For W2Mo2Te7S (Pm), the strain along [100] under uniaxial stress is varied until the band gap is within 0.01 eV of 0.53 eV. All runs use LDA in GPAW. Structure relaxation was carried out with rev-vdW-DF2 prior to the calculations reported here. The data set contains runs at -2, -1, 0, +1 and +2 % and at no other settings.

A first calculation at 0 % gives 0.63 eV. Since the result exceeds the target and one run cannot show the trend, +2 % is tried next. Result: 0.53 eV. This value meets the target within the tolerance, and the search is finished after two runs.